Which of 10 crystals of space group Cmmm has a maximum zone-centre phonon frequency without LO shift of 224 cm⁻¹, within 20 cm⁻¹? We calculate the maximum zone-centre phonon frequency without LO shift one candidate at a time with MACE-MPA-0 in MACE 0.3.16. The mean atomic masses of all candidates are available beforehand and listed here:

```json
[
  {"candidate": "Ta3NbC4", "mean atomic mass (u)": 85.47},
  {"candidate": "Ti3NbN4", "mean atomic mass (u)": 36.57},
  {"candidate": "CoNiCu2", "mean atomic mass (u)": 61.18},
  {"candidate": "MnCrO4", "mean atomic mass (u)": 28.49},
  {"candidate": "PtRuO4", "mean atomic mass (u)": 60.02},
  {"candidate": "CoNi3", "mean atomic mass (u)": 58.75},
  {"candidate": "Fe5CuPt2", "mean atomic mass (u)": 91.62},
  {"candidate": "FeCo2Sn3", "mean atomic mass (u)": 88.31},
  {"candidate": "VCdO3", "mean atomic mass (u)": 42.27},
  {"candidate": "TiTa5C6", "mean atomic mass (u)": 85.39}
]
```

Among crystals of space group Cmmm, a higher mean atomic mass has mostly gone with a lower maximum zone-centre phonon frequency without LO shift in earlier results, and this guides which candidate we try.

The calculation for VCdO3, our first candidate, gives a maximum zone-centre phonon frequency without LO shift of 840 cm⁻¹. That result is too high, so a crystal with a higher mean atomic mass comes next: Fe5CuPt2, whose mean atomic mass is 91.62 u. It gives 229 cm⁻¹. This is the crystal we were looking for, so the search ends here.